Among 14 crystals that contain nitrogen, we look for an effective electron mass of 0.166 mₑ. Anything within 0.010 mₑ will do. The effective electron mass comes from PBE calculations in VASP, done for one candidate after another. The table below lists the band gap for each candidate. These values come from earlier calculations.

| candidate | band gap (eV) |
|---|---|
| Al5In2BN8 (P3m1) | 0.9 |
| Y5InN6 (C2/m) | 0.7 |
| La2Y2N3F3 (Pm) | 2.0 |
| Hf2Si3PbN8 (Pm) | 0.7 |
| B6P5N (P31m) | 0.9 |
| YScGa4N6 (Cm) | 2.5 |
| AlGa3In3BN8 (Cm) | 0.7 |
| Mg4Hf2SiSnN8 (P1) | 2.3 |
| SiGe4PbN8 (C2/m) | 0.4 |
| Sr6BiAsN2 (Fm-3m) | 0.4 |
| YAl4N5 (Immm) | 1.6 |
| In3B5N8 (C2) | 2.1 |
| Ga5InN6 (Cm) | 1.1 |
| Si2PbN4 (I-42d) | 0.8 |

In earlier results for crystals that contain nitrogen, band gap and effective electron mass mostly rise together. So we pick candidates by their band gap.

Our first calculation is for Hf2Si3PbN8. It gives 0.393 mₑ.

Since the value exceeds the target, the next candidate should have a smaller band gap. This is SiGe4PbN8, at 0.4 eV, which yields 0.173 mₑ.

That is our crystal. In total we made two runs.